Calculations with PET-MAD-S 1.6+D3(BJ) in UPET, done one candidate at a time, were used to find which of 12 crystals of space group P6_3mc has a maximum zone-centre phonon frequency without LO shift of 280.1 cm⁻¹, within 20.0 cm⁻¹. Known bulk moduli from earlier calculations, per candidate:

```
candidate  bulk modulus (GPa)
MoPBr                      54
HfSiC2                    166
Al2SeS                     34
LaTeCl                     46
WAsBr                      50
CaAlBiO                    56
GaInSe2                    30
CaAlAsO                    76
ZrSiC2                    161
CaAlSbO                    62
TiSiC2                    187
GaInS2                     35
```

For crystals of space group P6_3mc, previous results show a trend: higher bulk modulus, mostly higher maximum zone-centre phonon frequency without LO shift. The choice of candidates follows it.

1. First candidate: CaAlBiO, with a maximum zone-centre phonon frequency without LO shift of 752.9 cm⁻¹.
2. Too high, so next a crystal with a lower bulk modulus: GaInSe2 (30 GPa), which gives 268.8 cm⁻¹.

That is close enough to 280.1 cm⁻¹ to be within the tolerance, so this crystal is the one sought.